The aim is to find, among 8 films with (111) faces, a crystal with an electron affinity of 3.84 eV, accepted within 0.20 eV. Each candidate is calculated separately with PBEsol, using GPAW. Before the search begins, the band gap of each candidate is taken from earlier calculations and listed in the table that follows.

| candidate | crystal structure | film | band gap (eV) |
|---|---|---|---|
| Li2S(111) | antifluorite | 16.4 Å | 3.41 |
| Na2O(111) | antifluorite | 19.2 Å | 1.71 |
| Cs2GeCl6(111) | Fm-3m | 5.9 Å | 2.45 |
| Si4F(111) | – | 13 Å, H-capped, F at the surface | 0.69 |
| Cs2HfCl6(111) | Fm-3m | 6.0 Å | 4.26 |
| Rb2SnBr6(111) | Fm-3m | 12.3 Å | 1.41 |
| Ge4Br(111) | – | 13 Å, H-capped, Br at the surface | 0.19 |
| Mg2Ge(111) | antifluorite | 14.7 Å | 0.36 |

Earlier results for films with (111) faces show that those with a larger band gap mostly have a smaller electron affinity. The next candidate is chosen with this in mind.

The first candidate is Ge4Br(111), with a calculated electron affinity of 5.23 eV. Since the value is too high, a candidate with a larger band gap is chosen next. This is Rb2SnBr6(111), whose band gap is 1.41 eV, and its result is 4.91 eV. The result is above the target. The search therefore moves to a crystal with a larger band gap, Cs2GeCl6(111) (2.45 eV), which gives 4.10 eV. Because the value is too high, the search turns to Li2S(111), which has a larger band gap (3.41 eV). The calculation gives 1.17 eV. The search over four runs did not find the crystal it was looking for. Based on the guiding rule and the values obtained, its band gap should lie between 2.45 eV and 3.41 eV. No untried candidate falls in this window. The value closest to the aim was 4.10 eV, for Cs2GeCl6(111).